The task is to find the strain along [0001] under uniaxial stress that brings the density of Si6SnC7 (R3m) to 3.935 g/cm³, within 0.007 g/cm³. Calculations with PBEsol in VASP answer it. We restrict the search to -2.4, -1.2, 0, +1.2 and +2.4 %, since the setup allows runs at these settings only.

At 0 %, the first calculation yields 3.968 g/cm³. The current value is too high, and stretching a crystal usually lowers its density. The next run therefore uses +1.2 % and returns 3.931 g/cm³. This lies within the tolerance, and the search closes after two runs. By interpolation, the setting for exactly 3.935 g/cm³ is about +1.07 %.